### Finding the pressure that gives Au (fcc) a wanted mean nearest-neighbour distance

We want the mean nearest-neighbour distance of Au (fcc) to come to 2.9003 Å, within 0.0020 Å, by changing the pressure. Calculations with MACE-MPA-0 in MACE show when it does. Only the settings 0, 2.5, 5 and 7.5 GPa are available for runs.

A first run at 2.5 GPa gives 2.9290 Å. So far the result is too high. We know that pressure usually brings the atoms closer together, so we move to 7.5 GPa and get 2.8998 Å.

The result is within the tolerance, so no more runs are needed. The search took two runs. An interpolation between the runs puts exactly 2.9003 Å at about 7.41 GPa.